**Crystals of space group Amm2: a search by effective electron mass**

The question is which of 14 crystals of space group Amm2 has an effective electron mass of 0.38 mₑ, to within 0.02 mₑ. To answer it, we calculate the effective electron mass candidate by candidate, using r2SCAN+rVV10 in VASP.

From earlier calculations we already know the band gap of each candidate. Here they are:

```json
[
  {"candidate": "GaBAsN", "band gap (eV)": 1.7},
  {"candidate": "NaTa2AgO6", "band gap (eV)": 2.6},
  {"candidate": "Sn2SeS", "band gap (eV)": 0.4},
  {"candidate": "GaB2PN2", "band gap (eV)": 1.2},
  {"candidate": "InB5P3N3", "band gap (eV)": 0.7},
  {"candidate": "GaB2N3", "band gap (eV)": 3.8},
  {"candidate": "Ge2SeS", "band gap (eV)": 0.5},
  {"candidate": "Al2B4P3N3", "band gap (eV)": 0.9},
  {"candidate": "SnPbSeS", "band gap (eV)": 0.8},
  {"candidate": "SnPbTe2", "band gap (eV)": 0.4},
  {"candidate": "CsNaTa2O6", "band gap (eV)": 2.8},
  {"candidate": "Al3B5N8", "band gap (eV)": 3.0},
  {"candidate": "Ga2BN3", "band gap (eV)": 2.8},
  {"candidate": "Y3BiSe2O4", "band gap (eV)": 2.2}
]
```

For crystals of space group Amm2, a larger band gap mostly goes with a larger effective electron mass, as earlier results show. That helps us decide which candidate to try. First we calculate InB5P3N3 and get an effective electron mass of 0.17 mₑ. Too low. So we look for a larger band gap and choose GaBAsN, at 1.7 eV. Its result is 0.57 mₑ. A straight line through the last two results puts the target at a band gap of about 1.2 eV. Of the crystals left, GaB2PN2 comes nearest, with 1.2 eV, and it gives 0.39 mₑ. That is the crystal we wanted. The search ends here.